Biaxial strain in the (001) plane required for a target density in Sr2TiCrO6 (P4/mmm)

Target: a density of 5.26 g/cm³ for Sr2TiCrO6 (P4/mmm), within 0.01 g/cm³. Parameter: biaxial strain in the (001) plane. Method: PBE in VASP 6.6.1. Calculations are available only at the following settings: -2.25, -1.5, -0.75 and 0 %.

At 0 %, the calculated value is 5.22 g/cm³.

Given that the present value is too low and that stretching a crystal usually lowers its density, the appropriate next setting is -0.75 %. It gives 5.26 g/cm³. This is within the tolerance, and the search ends.